Nb2MoSi6 (C222): setting the density by biaxial strain in the (001) plane

The question is which biaxial strain in the (001) plane brings the density of Nb2MoSi6 (C222) to 6.005 g/cm³, within 0.009 g/cm³. Calculations with MACE-MPA-0 in MACE answer it. The set of possible settings is limited to -2.25, -1.5, -0.75 and 0 %.

The search starts at 0 %. The result is 5.822 g/cm³. So far the result is too low. Since stretching a crystal usually lowers its density, the next setting is −0.75 %. It gave 5.882 g/cm³. A straight line through the last two runs reaches the target near −2.29 %. The nearest available setting is −2.25 %. It gives 6.003 g/cm³. This meets the target of 6.005 g/cm³ within the tolerance. The search stops after three runs.